The question was which of 9 crystals that contain oxygen has a mean nearest-neighbour distance of 1.97 Å, within 0.01 Å. I calculated the mean nearest-neighbour distance one candidate at a time with MACE-MPA-0+D3(BJ) in MACE 0.3.16. The mean atomic mass was already known for every candidate, as listed below.

| candidate | structure | mean atomic mass (u) |
|---|---|---|
| Sr3Zr2O7 | I4/mmm | 46.44 |
| HfTiPb2O6 | Amm2 | 73.68 |
| ZrSi3O8 | P2/m | 25.29 |
| Ba2HfTiO6 | P4mm | 59.70 |
| Gd2SeO2 | P-3m1 | 85.09 |
| AlGaIn2O6 | P-6m2 | 42.23 |
| SrTiAl2O6 | I-42m | 28.54 |
| HfTiPb2O6 | I4mm | 73.68 |
| MgHfO3 | Cmcm | 50.16 |

Earlier results for crystals that contain oxygen show that those with a higher mean atomic mass mostly have a larger mean nearest-neighbour distance as well, so I used that to guide the choice. ZrSi3O8 came first and gave 1.81 Å. The value was below the target. Going to a higher mean atomic mass meant AlGaIn2O6, at 42.23 u, which gave 1.97 Å. This one fits, and the search ended after two runs.